Search among crystals of two elements for a given mean nearest-neighbour distance

This section searches 13 crystals of two elements for one with a mean nearest-neighbour distance of 2.627 Å to within 0.040 Å, calculating the mean nearest-neighbour distance of each candidate in turn with PBEsol in VASP. For all candidates the mean atomic mass is available in advance, as listed below.

| candidate | mean atomic mass (u) |
|---|---|
| LaGe3 (Cu3Au type) | 89 |
| ErSi2 (P6/mmm) | 74 |
| ZnF2 (P6_222) | 34 |
| AgPt (P3m1) | 151 |
| IrBi3 (Im-3) | 205 |
| Pb5P (R32) | 178 |
| HfAl2 (P6/mmm) | 77 |
| TiIn (CsCl type) | 81 |
| Nb4Te3 (R-3m) | 108 |
| SrHg (CsCl type) | 144 |
| CeO (rock salt) | 78 |
| Ni3Cu (Cmmm) | 60 |
| AgMo (WC type) | 102 |

For crystals of two elements, earlier results indicate that the mean nearest-neighbour distance is mostly larger when the mean atomic mass is higher. This is used to select candidates.

ErSi2 is taken first. Result: 2.550 Å. Too low. Moving to a higher mean atomic mass, TiIn (81 u) is calculated next and gives 2.889 Å. This is too high, so a crystal with a lower mean atomic mass is next: HfAl2, with a mean atomic mass of 77 u. It gives 2.693 Å. Search ended without a match. From the results obtained and the search rule, the wanted crystal should have a mean atomic mass between 74 u and 77 u. No untried candidate falls in this interval. Closest result: HfAl2, with 2.693 Å.